The question addressed here is which strain along [010] under uniaxial stress gives HfTaNb4N6 (Amm2) a density of 10.524 g/cm³, with a tolerance of 0.010 g/cm³. The answer is obtained from r2SCAN calculations in the unnamed code. Calculations are available only at the following settings: -3.6, -2.4, -1.2 and 0 %.

The first run, at -3.6 %, gives 10.649 g/cm³. At this stage the result is too high. It is known that stretching a crystal usually lowers its density. The search therefore moves to -1.2 %, where the calculated value is 10.520 g/cm³.

This value agrees with the target of 10.524 g/cm³ within the tolerance, so no further run is required. From the runs on either side, the setting that gives exactly 10.524 g/cm³ is estimated by interpolation to be about -1.27 %.